## Finding the pressure that gives Si5Ge4Sn (R3m) a chosen density

Using GFN1-xTB in tblite 0.8.0, we look for the pressure that brings the density of Si5Ge4Sn (R3m) to 4.039 g/cm³, within 0.009 g/cm³. You may choose only among 0, 1, 2 and 4 GPa, since no other settings can be run.

We start at 0 GPa. This gives 3.857 g/cm³.

At this point the value is too low. It is known that pressure raises the density, so the search moves to 1 GPa. The result there is 3.909 g/cm³.

The last two runs define a straight line, which crosses the target at about 3.5 GPa. At 4 GPa, the nearest available setting, the result is 4.043 g/cm³.

Since this is close enough to 4.039 g/cm³, the search is complete.